We searched for the share of Nb replaced by Ta that brings the formation energy of Nb2N (P-31m) to −1.052 eV/atom within 0.003 eV/atom, using PBEsol in GPAW. We can run at 0, 33.3, 50, 83.3 and 100 % and at no other setting.

The first run, at 50 %, gives −1.080 eV/atom. The value is too low. With only one point, the direction is unclear, so we try 0 %, which gives −1.101 eV/atom. The step went astray. At 83.3 %, on the other side, the result is −1.062 eV/atom. The step helped but fell short. A run further on, at 100 %, gives −1.051 eV/atom. The target, −1.052 eV/atom, is met within tolerance, and the search ends. Interpolation between the runs gives about 98.5 % for exactly −1.052 eV/atom.